**On the thickness of a film with (11-20) faces required for a given minimum direct gap in Zn3CdS4 (P3m1)**

This page records a search for the thickness of a film with (11-20) faces that brings the minimum direct gap of Zn3CdS4 (P3m1) to 2.26 eV (tolerance 0.03 eV), using PBE as implemented in the unnamed code. Only the following settings can be computed: 3.9, 5.9, 7.8 and 9.8 Å.

The search begins at 5.9 Å, where the result is 2.35 eV. This is above the target. Since a single run does not show which direction to take, a second run is made at 9.8 Å, giving 2.16 eV.

With the target bracketed by 5.9 Å and 9.8 Å, a run at 7.8 Å, between the two, gives 2.27 eV. The tolerance is satisfied with this run, which concludes the search after three runs.